# Exercise: screening films that contain phosphorus for a chosen work function

Using PBEsol in Quantum ESPRESSO, I calculate the work function of 16 films that contain phosphorus one by one until one comes to 4.38 eV, within 0.06 eV.

Here is the mean nearest-neighbour distance of each candidate, as known from previous calculations.

```json
[
  {"candidate": "TiP(11-20)", "crystal structure": "P6_3/mmc", "film": "6.9 Å", "mean nearest-neighbour distance (Å)": 2.3667},
  {"candidate": "FeCoP(001)", "crystal structure": "Pnma", "film": "6.5 Å", "mean nearest-neighbour distance (Å)": 2.1784},
  {"candidate": "ZrNbP(001)", "crystal structure": "Pnma", "film": "16.5 Å", "mean nearest-neighbour distance (Å)": 2.5720},
  {"candidate": "TaP(11-20)", "crystal structure": "WC type", "film": "16.4 Å", "mean nearest-neighbour distance (Å)": 2.4935},
  {"candidate": "FeCo2WP2(100)", "crystal structure": "Pmn2_1", "film": "3.6 Å", "mean nearest-neighbour distance (Å)": 2.2761},
  {"candidate": "YPbPS(110)", "crystal structure": "P4/mmm", "film": "11.5 Å", "mean nearest-neighbour distance (Å)": 2.7857},
  {"candidate": "BaNiAgP2(100)", "crystal structure": "I-4m2", "film": "4.1 Å", "mean nearest-neighbour distance (Å)": 2.4211},
  {"candidate": "CoP(100)", "crystal structure": "–", "film": "8 Å, P at the surface", "mean nearest-neighbour distance (Å)": 2.1767},
  {"candidate": "Ga5P3N2(110)", "crystal structure": "–", "film": "10 Å, N at the surface", "mean nearest-neighbour distance (Å)": 2.1293},
  {"candidate": "TaP4(101)", "crystal structure": "P4/mmm", "film": "5.4 Å", "mean nearest-neighbour distance (Å)": 2.2765},
  {"candidate": "WP2(100)", "crystal structure": "C2/m", "film": "11.1 Å", "mean nearest-neighbour distance (Å)": 2.4012},
  {"candidate": "Al2PN(11-20)", "crystal structure": "R-3m", "film": "4.7 Å", "mean nearest-neighbour distance (Å)": 2.0839},
  {"candidate": "SrSnP(100)", "crystal structure": "P4/nmm", "film": "8.6 Å", "mean nearest-neighbour distance (Å)": 2.6216},
  {"candidate": "Ba2Sr2P2O(100)", "crystal structure": "I4/mmm", "film": "12.1 Å", "mean nearest-neighbour distance (Å)": 2.7508},
  {"candidate": "TiWAsP(010)", "crystal structure": "Imm2", "film": "8.3 Å", "mean nearest-neighbour distance (Å)": 2.4369},
  {"candidate": "TaNbAsP(100)", "crystal structure": "Imm2", "film": "10.1 Å", "mean nearest-neighbour distance (Å)": 2.4863}
]
```

For films that contain phosphorus, a larger mean nearest-neighbour distance has mostly gone with a smaller work function in earlier results, and this guides my choice. I begin the search with CoP(100) and obtain 5.18 eV. Since the value is too high, I move to BaNiAgP2(100), whose mean nearest-neighbour distance is larger at 2.4211 Å. The result is 4.40 eV. This is the crystal I was looking for, so the search ends after two runs.